# Search over pressure for a target mean nearest-neighbour distance in ZnHgTeS (P3m1)

At which pressure does the mean nearest-neighbour distance of ZnHgTeS (P3m1) come to 2.484 Å, within 0.003 Å? This is determined by calculations with Stillinger-Weber in LAMMPS. The available settings are limited to 0, 1.5, 3, 4.5 and 6 GPa, and no runs are possible in between.

Starting at 0 GPa, the result is 2.529 Å.

Status: the value is too high. It is known that pressure usually brings the atoms closer together. Setting 1.5 GPa lies on the side this indicates, and its result is 2.513 Å.

By a linear estimate the target lies at about 4.2 GPa. The nearest setting, 4.5 GPa, is run next and gives 2.484 Å.

That meets the target of 2.484 Å within the set tolerance, so no further runs are needed.